Locating a crystal of a given volume per atom among crystals of three elements

The study searches 11 crystals of three elements for one with a volume per atom of 25.20 Å³, within 0.70 Å³. We compute the volume per atom for one candidate after another, using PBE+D3 in SIESTA.

For every candidate, we know the mean atomic mass in advance, as the table shows.

| candidate | mean atomic mass (u) |
|---|---|
| ZnSnAs2 (I-42d) | 83 |
| MgZnSe2 (Cm) | 62 |
| SnPbSb2 (R3m) | 142 |
| CaCd2As2 (P-3m1) | 83 |
| B2PN (Amm2) | 17 |
| CdSnO3 (Pnma) | 56 |
| MgHgS2 (R3m) | 72 |
| Mg3CdF8 (Pm-3m) | 28 |
| GaAlSb2 (P-4m2) | 85 |
| MgSnN2 (R3m) | 43 |
| GaInN2 (P-4m2) | 53 |

Among crystals of three elements, a higher mean atomic mass mostly goes with a larger volume per atom, according to earlier results. The search uses this to pick the next candidate.

MgSnN2 comes first and gives 14.67 Å³. Too low. The next candidate, ZnSnAs2, has a higher mean atomic mass (83 u) and yields 25.72 Å³. The search therefore ends with this crystal after two runs.